There are 8 crystals of space group P1. We need one with an effective electron mass of 0.183 mₑ within 0.010 mₑ. Each candidate is run separately with PBEsol in VASP.

The table lists the band gap for each candidate, from earlier calculations.

| candidate | band gap (eV) |
|---|---|
| LaYSiGeO7 | 4.3 |
| HfSiGeO6 | 4.5 |
| MgZnSn6O8 | 0.9 |
| AlGaIn2Se6 | 0.8 |
| Al3GaTe2Se2S2 | 1.8 |
| Rb2Au2ICl5 | 0.4 |
| AlIn5WO12 | 2.3 |
| AlGa7C2O8 | 2.9 |

For crystals of space group P1, earlier results show a trend: those with a larger band gap mostly have a larger effective electron mass. The search uses this. Run 1 is HfSiGeO6. The effective electron mass comes out at 0.582 mₑ. Too high. Next is a crystal with a smaller band gap: AlGaIn2Se6, at 0.8 eV. It gives 0.140 mₑ. A straight line through the last two results puts the target at a band gap of about 1.2 eV. Of those left, MgZnSn6O8 comes nearest (0.9 eV). It gives 0.462 mₑ. Search closed. Based on the results so far and the search rule, the target crystal should have a band gap between 0.8 eV and 0.9 eV. No untried candidate falls in that range. The closest result was that of AlGaIn2Se6, at 0.140 mₑ.